Exercise: choosing from crystals that contain antimony by effective hole mass

The exercise asked which of 12 crystals that contain antimony had an effective hole mass of 1.485 mₑ, within 0.070 mₑ. The effective hole mass was calculated with r2SCAN in VASP 6.6.1, one candidate at a time. Before these calculations, the crystal structures had been relaxed with PBEsol.

From earlier calculations, the band gap was available for all candidates, as shown here.

| candidate | band gap (eV) |
|---|---|
| ScAl2SbO6 (R3) | 3.060 |
| Pb2Sb3AsO12 (P312) | 2.369 |
| WSb2O6 (Aea2) | 1.219 |
| AlGa2Sb2As (P3m1) | 0.635 |
| Sr6Li2SbAsO12 (R-3) | 3.770 |
| Al4Ga4SbP7 (Pm) | 0.777 |
| AlGa2SbAs2 (Cm) | 0.674 |
| Sb2SeSI2 (Pmn2_1) | 1.418 |
| AlGaSbAs (R3m) | 0.814 |
| Al5Sb2As3 (Cm) | 1.263 |
| Al2Ga2Sb3P (Amm2) | 0.502 |
| Al4GaSb5 (Cm) | 1.263 |

Earlier data on crystals that contain antimony showed a larger band gap mostly paired with a larger effective hole mass. The next candidate was chosen with this in mind. The first candidate was AlGa2Sb2As, whose effective hole mass came out as 0.122 mₑ. The value lay below the target, so the search moved to a larger band gap. For Pb2Sb3AsO12, with 2.369 eV, the calculation gave 0.673 mₑ. The last value fell short of the target, so Sr6Li2SbAsO12, with its larger band gap of 3.770 eV, was calculated next, giving 2.112 mₑ. Treating the last two results as lying on a straight line suggested a band gap of about 3.160 eV, so ScAl2SbO6, with 3.060 eV, was calculated next, yielding 1.500 mₑ. With the value inside the tolerance around the target of 1.485 mₑ, this crystal was the answer, found after four runs.